Finding the strain along [0001] under uniaxial stress that gives Hf5CuSn3 (P6_3/mcm) its wanted uniaxial stress

Which strain along [0001] under uniaxial stress gives Hf5CuSn3 (P6_3/mcm) a uniaxial stress of -3.0 GPa, within 0.5 GPa, is the question here, and calculations with PBEsol in VASP 6.6.1 settle it. Runs are available at -2.4, -1.2, +1.2 and +2.4 % and at no other settings.

The search starts at +2.4 %, where the result is 4.8 GPa. The search now has a value that is too high. Because more stretching needs more tensile stress, it turns to +1.2 %, and this run produces 2.5 GPa.

The linear estimate from the last two runs points to about -1.7 %. We run the nearest available setting, -1.2 %, and obtain -2.7 GPa. With this result inside the tolerance, the search concludes.